## Finding a crystal with a given formation energy among crystals that contain tungsten

I wanted to find which of 14 crystals that contain tungsten has a formation energy of -1.345 eV/atom, within 0.080 eV/atom, calculating the formation energy for one candidate at a time with PBEsol in the unnamed code. I list the candidates with their mean atomic mass, which was available before the search.

| candidate | structure | mean atomic mass (u) |
|---|---|---|
| NbWC2 | P-6m2 | 75 |
| TiWCN | P4/mmm | 64 |
| Al2W2SO7 | Imm2 | 47 |
| WTeO6 | Fm-3m | 51 |
| AgIr2W | P4/mmm | 169 |
| WMoC2 | Imm2 | 76 |
| Cu2PtW | P4/mmm | 127 |
| TiAl2W3C2 | P-6m2 | 85 |
| W5Mo4 | P-3m1 | 145 |
| VW2N3 | R32 | 77 |
| Ta2WCN2 | Amm2 | 98 |
| TiTaW2 | P4/mmm | 149 |
| NbW7 | Cmmm | 172 |
| MgMnW2O8 | P-1 | 48 |

Earlier results for crystals that contain tungsten link the two properties: a higher mean atomic mass mostly means a higher formation energy. I pick the candidate accordingly. Starting candidate: TiAl2W3C2, result -0.265 eV/atom. The result is above the target. Next came Al2W2SO7, with a lower mean atomic mass of 47 u, which gave -2.085 eV/atom. From a straight line through the last two results, the target lies at a mean atomic mass of about 62 u. The run for TiWCN, the nearest remaining candidate at 64 u, gave -0.691 eV/atom. By a linear estimate from the last two results, the target corresponds to a mean atomic mass near 56 u. The closest candidate left is WTeO6, at 51 u. It gave -1.489 eV/atom. None of the candidates met the target of -1.345 eV/atom. From the search rule and the results of four runs, I expect the wanted crystal to have a mean atomic mass between 51 u and 64 u. No untried candidate lies in that interval. My closest result is -1.489 eV/atom, for WTeO6.